### Picking from crystals that contain aluminium by band gap

The question now is which of 13 crystals that contain aluminium has a band gap of 1.00 eV, to within 0.06 eV. I calculate the band gap with PBE in Quantum ESPRESSO, one candidate at a time. I should add that the structures themselves were relaxed earlier with PBEsol, not with the method used for these values. What I have to start with is the mean atomic mass of each candidate, listed below.

| candidate | structure | mean atomic mass (u) |
|---|---|---|
| Y4AlN5 | R-3m | 45.3 |
| Al5GaAs6 | Pmm2 | 54.5 |
| Al8Ni6CuAg | Cmmm | 46.2 |
| TiAl2Pt3 | P-3m1 | 114.5 |
| Al2NiAg | R-3m | 55.1 |
| Al7InP8 | R3m | 34.5 |
| La2AlFeO6 | Fm-3m | 45.7 |
| AlNiCu | Pmmm | 49.7 |
| AlNO4 | I-4 | 17.5 |
| AlRuBi2O6 | P4/mmm | 64.2 |
| AlInP2 | R3m | 50.9 |
| YAlCu | P-62m | 59.8 |
| GaAlN2 | P4/mmm | 31.2 |

For crystals that contain aluminium, I know from earlier results that the band gap mostly falls as the mean atomic mass rises. Where I need a smaller band gap, I pick a candidate whose mean atomic mass is higher.

1. My first choice is Al8Ni6CuAg, with a result of 0.00 eV.
2. The value falls short, so I look for a lower mean atomic mass and pick GaAlN2, at 31.2 u. Its result is 1.14 eV.
3. From a linear estimate based on the last two results, the target should lie near a mean atomic mass of 33.0 u. The closest remaining candidate is Al7InP8 (34.5 u). It gives 1.04 eV.

This is close enough to the target of 1.00 eV, so I stop here with this crystal after three runs.